**Young's modulus search among crystals of space group Pm-3m**

The Young's modulus of 10 crystals of space group Pm-3m is calculated one by one with PBEsol (Quantum ESPRESSO) until one reaches 336.02 GPa within 10.00 GPa. Earlier calculations give the following mean nearest-neighbour distance for the candidates.

\begin{tabular}{lr}
\hline
candidate & mean nearest-neighbour distance (Å) \\
\hline
Rb3KF4 & 2.7699 \\
KLi3I4 & 3.1474 \\
BaCa3S4 & 2.9347 \\
Mg3GaC & 2.3669 \\
Sc3PbS4 & 2.6817 \\
Hf3NbC4 & 2.2823 \\
Sc3SnC & 2.4250 \\
Rb3KH4 & 2.9241 \\
Sc3PbB & 2.5044 \\
Na4IF3 & 2.7102 \\
\hline
\end{tabular}

Among crystals of space group Pm-3m, those with a larger mean nearest-neighbour distance have mostly had a lower Young's modulus in earlier results, so the search uses mean nearest-neighbour distance as a guide.

1. Na4IF3 first. Result 39.01 GPa.
2. Below target, so smaller mean nearest-neighbour distance next: Mg3GaC, mean nearest-neighbour distance 2.3669 Å, gives 113.03 GPa.
3. This is too low, so the next candidate has a smaller mean nearest-neighbour distance: Hf3NbC4, with 2.2823 Å. It gives 487.81 GPa.

End of search, no crystal found. Bounds on mean nearest-neighbour distance implied by the results and the guiding rule: 2.2823 Å to 2.3669 Å. No untried candidate lies inside these bounds. Closest: Hf3NbC4 (487.81 GPa).